**Searching crystals that contain aluminium for a target formation energy**

We screened 13 crystals that contain aluminium for a formation energy of −2.3504 eV/atom, within 0.0900 eV/atom, by calculating one candidate at a time with RPBE in GPAW. The volume per atom of each candidate, known from earlier calculations, is listed below.

| candidate | volume per atom (Å³) |
|---|---|
| Al2Cu (P4/mmm) | 16.788 |
| Al2Au (antifluorite) | 18.975 |
| GaAlN2 (Pmn2_1) | 11.633 |
| NbAlRu2 (Heusler) | 14.991 |
| LaScAl2O6 (Fm-3m) | 10.744 |
| AlGa2SbP2 (P3m1) | 24.480 |
| Al5InSb6 (P3m1) | 31.884 |
| InAlN2 (R-3m) | 10.905 |
| LiAl2 (fluorite) | 18.422 |
| LiAl (Fd-3m) | 16.538 |
| Al5GaP6 (Pmm2) | 21.414 |
| AlGa2BP4 (Pm) | 18.990 |
| AlInO3 (R3c) | 10.843 |

Earlier results for crystals that contain aluminium showed that those with a larger volume per atom mostly had a higher formation energy. This trend guided the choice of candidates.

We began with LiAl, which gave −0.1807 eV/atom. The result exceeded the target, so a candidate with a smaller volume per atom was calculated next. For LaScAl2O6, with 10.744 Å³, the result was −2.7957 eV/atom. Drawing a straight line through the last two results gave an estimated volume per atom of about 11.731 Å³. The closest remaining candidate was GaAlN2, with 11.633 Å³, which gave −0.7181 eV/atom. As the result was too high, AlInO3 followed, with a smaller volume per atom of 10.843 Å³. It gave −2.0080 eV/atom. The interval from 10.744 Å³ to 10.843 Å³ in volume per atom was indicated by the results and the search rule as the location of the wanted crystal. No untried candidate lay within it, so the search was closed. The closest computed value was that of AlInO3, −2.0080 eV/atom.